Searching crystals of space group P-3m1 that contain nitrogen for a given shear modulus

We look among 8 crystals of space group P-3m1 that contain nitrogen for one whose shear modulus is 78.0 GPa, to within 2.0 GPa. Each candidate is calculated separately with SevenNet-l3i5 in SevenNet 0.13.0.

From earlier calculations, the formation energy of each candidate is already known:

| candidate | formation energy (eV/atom) |
|---|---|
| HfMo2N3 | -0.72 |
| HfWN2 | -0.76 |
| Sc2InN3 | -1.20 |
| Zr3HfTi2N6 | -1.71 |
| TaNbN2 | -0.96 |
| Sc2AlN3 | -1.65 |
| TiNb5N6 | -1.05 |
| SrCa2N2 | -0.69 |

Earlier results on crystals of space group P-3m1 that contain nitrogen link the two properties. Where the formation energy is higher, the shear modulus is mostly lower, and this guides which candidate to try. HfWN2 first. Its shear modulus is 98.0 GPa. Above target. Next is SrCa2N2, with a higher formation energy of -0.69 eV/atom. Result: 26.9 GPa. Join the last two results with a straight line and the target falls at a formation energy near -0.74 eV/atom. We take HfMo2N3, with -0.72 eV/atom, and get 97.1 GPa. So this is where the search stops. Going by the results so far and the rule we used to pick candidates, the crystal we want should have a formation energy between -0.72 eV/atom and -0.69 eV/atom. None of the untried candidates falls in that range. The closest we got was HfMo2N3's, at 97.1 GPa.